For Al3In2P5 (Imm2), the share of P replaced by As is sought at which the formation energy equals −0.4506 eV/atom to within 0.0040 eV/atom. The calculations employ MACE-MPA-0 and were run in MACE 0.3.16. The available settings are limited to 0, 40, 60, 80 and 100 %, and calculations at intermediate values are not possible.

The initial run was made at 40 % and produced −0.4216 eV/atom. As the value is too high and the direction of the dependence is not yet known, a second run followed at 80 %, with the result −0.3863 eV/atom. A straight line through the last two runs reaches the target at about 7 %. The nearest available setting is 0 %, which gave −0.4531 eV/atom. The result is within the tolerance, so no further runs are required.

A summary of every run described above follows, listed in the order in which the runs were completed.

| share replaced (%) | formation energy (eV/atom) |
|---|---|
| 40 | −0.4216 |
| 80 | −0.3863 |
| 0 | −0.4531 |